**Target mean nearest-neighbour distance for TiO2 (I4_1/amd): scan of share of Ti replaced by Zr**

The mean nearest-neighbour distance of TiO2 (I4_1/amd) is to reach 1.9454 Å within 0.0020 Å. The share of Ti replaced by Zr needed is found by calculations with LDA+U in VASP 6.6.1. Calculations can be run at 0, 25, 50, 75 and 100 % and at no other settings.

At 75 % the value is 2.0047 Å. The value is too high, and the direction is not yet known. A second run at 50 % gives 1.9801 Å. A straight line through the last two results points to about 15 %. The nearest setting, 25 %, gives 1.9488 Å. Moving further the same way, to 0 %, gives 1.9398 Å. Search ended without a match. Results for the adjacent settings 0 % and 25 % enclose 1.9454 Å but are outside tolerance. 25 % comes closest with 1.9488 Å, and a straight line between the two crosses the target near 16 %.

All runs, in the order made:

```
share replaced (%)  mean nearest-neighbour distance (Å)
75                                               2.0047
50                                               1.9801
25                                               1.9488
0                                                1.9398
```